Using VASP 6.6.1 with PBEsol, we search for the share of N replaced by C at which Nb2N (P-31m) reaches a density of 8.110 g/cm³, within 0.020 g/cm³. Calculations are available only at the following settings: 0, 33.3, 66.7 and 100 %.

At 0 %, the first calculation gives 8.396 g/cm³. Since the first run already sat at one end of the range of settings and its value was too high, the remaining candidates all lie on one side of it. Of these, 33.3 % comes next, and it gives 8.274 g/cm³. If we draw a straight line through the last two results, it meets the target near 78 %. We run at 66.7 %, the closest setting available, and obtain 8.117 g/cm³. This is within the tolerance of the target, so the search ends here.

For reference, the runs described above are collected in the following table, in the order they were carried out.

| share replaced (%) | density (g/cm³) |
|---|---|
| 0 | 8.396 |
| 33.3 | 8.274 |
| 66.7 | 8.117 |